Among 12 crystals of space group R-3m, we look for a transverse speed of sound of 1.763 km/s within 0.100 km/s, computing each candidate with PET-MAD-S 1.6 in UPET. Earlier calculations give the volume per atom for every candidate, as the following table shows.

```
candidate   volume per atom (Å³)
K4CdSb2                    44.91
CsLuF4                     17.69
Ni3Sn2Te2                  19.37
Ta2Nb3P5                   16.43
TiVSi2                     15.22
Sc2Ga2InN5                 10.76
Ta8C5                      13.10
Ta2VB6                      8.70
RbLuF4                     16.31
TaNbSi2                    16.73
AuPt                       16.32
Sc3AlN4                    10.50
```

Among crystals of space group R-3m, a larger volume per atom has mostly gone together with a lower transverse speed of sound in earlier results, and the search makes use of this.

We start with Ta2Nb3P5. The calculation gives 2.647 km/s. Since the result is too high, we go to a larger volume per atom: Ni3Sn2Te2, at 19.37 Å³, gives 1.769 km/s. The value meets the target of 1.763 km/s within the tolerance, so this crystal is the one we want.